The aim is to determine the biaxial strain in the (110) plane at which the density of InTlTe2 (I4/mcm) reaches 7.72 g/cm³ to within 0.01 g/cm³. The question is addressed through calculations with LDA in Quantum ESPRESSO 7.5. Runs were possible at -1, 0, +1 and +2 % only, and the discussion below is confined to these settings.

A first run is made at 0 %, yielding 7.91 g/cm³.

At +1 %, the calculation gives 7.82 g/cm³. This setting was selected because the preceding value was too high and because stretching a crystal usually lowers its density.

A straight line through the last two results reaches the target at about +2.1 %. The nearest available setting is +2 %, which gives 7.72 g/cm³.

As this value is within the tolerance of the target, the search is concluded, having required three runs in total.

In summary, the complete sequence of runs is set out in the following table.

| strain (%) | density (g/cm³) |
|---|---|
| 0 | 7.91 |
| 1 | 7.82 |
| 2 | 7.72 |